We want to find the thickness of a film with (110) faces at which Sr2ZnAsP (Cmc2_1) has a mean nearest-neighbour distance of 2.6362 Å, to within 0.0040 Å. The calculations use HSE06 in the unnamed code. Keep in mind that the runs are limited to 4.1, 8.2, 12.2 and 16.3 Å.

At 16.3 Å, the first result is 2.6597 Å. We started at the edge of the range and landed too high. From here the search can only go one way, so we try 12.2 Å. This gives 2.6372 Å. This lands close enough to 2.6362 Å, and we stop.